### A target effective hole mass among single layers

There are 9 single layers to choose from. We want one whose effective hole mass is 1.346 mₑ, within 0.050 mₑ, and we calculate one candidate at a time with r2SCAN in VASP 6.6.1.

For every candidate, the minimum direct gap is already known from earlier calculations. Here they are.

```
candidate  minimum direct gap (eV)
MgSnP2S6                      2.67
Sn2AsPCl2                     1.94
PH6CF                         5.22
Sn2BiPCl2                     0.67
Sn2SbPCl2                     1.10
CaH2O2                        4.45
BiTeI                         2.19
ZnI2                          2.76
ZnSnTe2                       1.45
```

In earlier results for single layers, crystals with a larger minimum direct gap mostly show a larger effective hole mass. The choice of candidate follows this trend.

Our first calculation is for MgSnP2S6. The effective hole mass is 0.840 mₑ. The value is below the target. We therefore choose ZnI2, which has a larger minimum direct gap of 2.76 eV, and obtain 0.468 mₑ. The rule of thumb fails for ZnI2. Its result lies further from the target, so the minimum direct gap does not tell the whole story. We go on. We are below the target, so the next crystal should have a larger minimum direct gap. CaH2O2 fits, with 4.45 eV, and gives 1.352 mₑ. This is within the tolerance of the target, so this crystal is the one we were looking for.